We want the share of Sc replaced by La at which the lattice parameter a of ScCoTe (half-Heusler) reaches 6.2576 Å, within 0.0300 Å, and we find it with PBE calculations in GPAW. The settings we can actually compute are 0, 25, 50, 75 and 100 %, and that is the full list.

Our first try is at 75 %, and it comes out at 6.4477 Å. We're above the target, but with a single run we can't tell which direction helps. So we run at 100 % and get 6.5494 Å. The linear estimate from the last two runs puts the target at about 28 %. So we go to 25 %, the nearest setting we have, which gives 6.1984 Å. Since 25 % and 75 % bracket the target, we go to 50 %, between the two, and get 6.3306 Å. Between 25 % and 50 % there is no other setting, and the target of 6.2576 Å lies between their results. Neither is within the tolerance, so we report the closer one, 25 %, with 6.1984 Å. Linear interpolation puts the target at about 36 %.

This table collects the runs described above, in the order we did them.

```
share replaced (%),a (Å)
75,6.4477
100,6.5494
25,6.1984
50,6.3306
```